Step by step: choosing the biaxial strain in the (001) plane for a wanted band gap in W4Se3S5 (Pm)

The task was to find the biaxial strain in the (001) plane that brought the band gap of W4Se3S5 (Pm) to 0.696 eV, within 0.009 eV. Each run was a PBE+D3(BJ) calculation done in GPAW. We restricted ourselves to -1, -0.5, 0, +0.5 and +1 %, because no calculations could be carried out at any other setting.

The first run, at −0.5 %, gave 0.863 eV.

We were above the target and did not yet know the direction, so we tested +0.5 %. The result was 0.800 eV.

That step was in the right direction but too short, so we continued to +1 %. It gave 0.697 eV.

With 0.697 eV at +1 %, we had reached the target of 0.696 eV. The search took three runs.